**Choosing the share of P replaced by Sb for a target lattice parameter a in GaP (zinc blende)**

Our goal here: a lattice parameter a of 6.049 Å for GaP (zinc blende), within 0.040 Å, by choosing the right share of P replaced by Sb. All runs are done with PBE in VASP. You can pick from 0, 25, 50, 75 and 100 %, and no other settings are possible for the runs.

We start at 25 % and get 5.684 Å. The value is below the target, but from a single run we cannot tell the direction. A second run at 50 % gives 5.861 Å.

From the last two runs, a linear estimate puts the target at roughly 77 %. We run at 75 %, as close as we can get, and obtain 6.037 Å. That falls within the tolerance, so the search is finished.